# The share of P replaced by B that gives TaWMo2P4 (Pmm2) a chosen lattice parameter c

For TaWMo2P4 (Pmm2), the aim is to locate the share of P replaced by B at which the lattice parameter c equals 11.3151 Å within 0.0100 Å. The runs below were done with r2SCAN in VASP. Calculations for this entry are available only at 0, 6.25, 12.5 and 25 %.

A first calculation at 12.5 % returns 11.1867 Å. The value lies below the target. With only one point it is unclear in which direction to move, so the next run is at 0 %. It gives 11.3180 Å. This meets the target of 11.3151 Å within the tolerance, and the search is complete.